The task is to find the biaxial strain in the (110) plane at which AlGaNi2 (P4/mmm) has a density of 7.20 g/cm³, to within 0.01 g/cm³. The calculations use PBE in Quantum ESPRESSO. Only the settings -2, -1, 0, +1 and +2 % are available for runs.

We start at 0 % and obtain 7.25 g/cm³. The value so far is too high. Since stretching a crystal usually lowers its density, the next run uses +2 %. It gives 7.16 g/cm³.

From the last two runs, a linear estimate gives roughly +1.1 %. The nearest setting is +1 %, with a result of 7.21 g/cm³. This falls within the tolerance. The search is complete after three runs.

All runs from this section are collected in the following table in the order they were carried out.

| strain (%) | density (g/cm³) |
|---|---|
| 0 | 7.25 |
| 2 | 7.16 |
| 1 | 7.21 |